## Finding the biaxial strain in the (001) plane that gives Ru2Ge3 (P-4c2) a chosen volume per atom

This example asks at which biaxial strain in the (001) plane the volume per atom of Ru2Ge3 (P-4c2) equals 15.55 Å³, to within 0.02 Å³. We answer it by calculations in VASP with r2SCAN. Calculations are available only at the following settings: -0.75, 0, +0.75 and +1.5 %.

A first run at 0 % yields 15.28 Å³.

The value so far is too low. Since stretching a crystal usually gives it more volume, the next setting should lie on the side this indicates, so we try +0.75 %. It gives 15.41 Å³.

Taking the last two runs and joining them with a straight line, we expect the target at roughly +1.56 %. The closest available setting, +1.5 %, gives 15.54 Å³.

The result lies within the tolerance, so no further runs are needed.